At which pressure does the volume per atom of VGaS4 (Cmmm) come to 17.7 Å³, within 0.1 Å³? This is determined here with PBEsol calculations carried out in VASP 6.6.1. For this question, the available settings are 0, 3, 6 and 12 GPa. Runs at any setting in between cannot be made.

The first calculation, at 12 GPa, gives 16.4 Å³. Pressure lowers the volume per atom, as is known from physics. With the current value too low, this fixes the side on which the next setting lies, and 6 GPa was therefore run. Its result was 17.2 Å³.

A straight line through the last two results reaches the target at about 2.3 GPa. The nearest available setting is 3 GPa, which gives 17.7 Å³. The result of 17.7 Å³ at 3 GPa is within the tolerance, and 3 GPa is taken as the answer. In all, three runs were needed.

All runs described in this section appear in the following table, listed in the sequence in which they were made.

```json
[
  {"pressure (GPa)": 12, "volume per atom (Å³)": 16.4},
  {"pressure (GPa)": 6, "volume per atom (Å³)": 17.2},
  {"pressure (GPa)": 3, "volume per atom (Å³)": 17.7}
]
```